In this exercise, we search 10 crystals with the rock-salt structure for one with a bulk modulus of 11.06 GPa, to within 2.00 GPa. Each candidate is calculated separately with r2SCAN in the unnamed plane-wave code.

The following table shows the volume per atom for all candidates, known from earlier calculations.

| candidate | volume per atom (Å³) |
|---|---|
| CsF | 27.16 |
| InS | 22.34 |
| KI | 44.59 |
| TlCl | 33.33 |
| GaAs | 18.89 |
| LaAs | 29.81 |
| InTe | 30.20 |
| InSe | 25.16 |
| HfN | 11.59 |
| InSb | 28.22 |

We pick candidates with one trend in mind. In earlier results for crystals with the rock-salt structure, a larger volume per atom mostly came with a lower bulk modulus.

For InS, our first candidate, the calculation gives 66.26 GPa. The result is above the target. We therefore pick a crystal with a larger volume per atom, LaAs (29.81 Å³), and get 69.86 GPa. With LaAs, the result moved the wrong way. The rule of thumb does not always hold, so other things besides the volume per atom matter. The search continues. Since we are above the target, we move to a larger volume per atom and try TlCl, with a volume per atom of 33.33 Å³. This gives 22.12 GPa. Too high. Next is KI, whose volume per atom is larger, at 44.59 Å³. Its result is 12.41 GPa. This lies within the tolerance of the target, so we have found our crystal.